The question was which of 11 crystals that contain aluminium had a minimum direct gap of 1.714 eV, within 0.100 eV. We calculated the minimum direct gap one candidate at a time, with PBE in VASP.

Each candidate had a mean nearest-neighbour distance from previous calculations. These values are listed below.

| candidate | mean nearest-neighbour distance (Å) |
|---|---|
| AlBiO3 (R3m) | 1.96 |
| TaMnAlRh (F-43m) | 2.64 |
| La2TaAlO7 (Cmmm) | 2.13 |
| Al4Sb3P (Pmm2) | 2.55 |
| Al2CdTe4 (spinel) | 2.83 |
| Al4Ga3BN8 (Pm) | 1.83 |
| ScAlGaN3 (Imm2) | 2.09 |
| Al4GaP5 (I-4m2) | 2.38 |
| AlGaSbP (Pm) | 2.47 |
| HfAl2PbO6 (R32) | 1.99 |
| Al2In2AsP3 (R3m) | 2.46 |

Earlier results for crystals that contain aluminium showed a pattern. Those with a larger mean nearest-neighbour distance mostly had a smaller minimum direct gap. This guided the choice. AlBiO3 was calculated first. The minimum direct gap was 3.015 eV. This was too high. We picked Al4GaP5, with a larger mean nearest-neighbour distance of 2.38 Å. The result was 1.699 eV. That result lay within the tolerance. This was the crystal looked for, found after two runs.